To find which of 11 crystals of four elements has a mean nearest-neighbour distance of 2.10 Å within 0.03 Å, I calculated the candidates one by one using GPAW at the PBEsol level.

Below, each candidate is listed with its mean atomic mass, which is already known.

```
candidate            mean atomic mass (u)
ZnCdHgSe3 (Imm2)                      103
HfSi2GeO8 (Pmmm)                       36
TiTaAlMo (F-43m)                       88
MnFe2Ni5Pt2 (P4mm)                     85
Hf2TiPb3O9 (P3m1)                      78
KNa4LiSb2 (R-3m)                       48
ZnIn2SiO6 (P-6m2)                      42
CaZrAl2O6 (P4/mmm)                     28
AlGaIn2N4 (Pm)                         48
HfTi3Nb2N6 (P4/mmm)                    49
TiTaNbN3 (C2/m)                        61
```

In earlier results for crystals of four elements, those with a higher mean atomic mass mostly had a larger mean nearest-neighbour distance. I relied on this when choosing the next candidate.

A first calculation for TiTaNbN3 gave 2.14 Å. As the result was above the target, the next candidate needed a lower mean atomic mass. HfTi3Nb2N6, with 49 u, gave 2.11 Å. With this result inside the tolerance, this crystal is the one sought, found after two runs.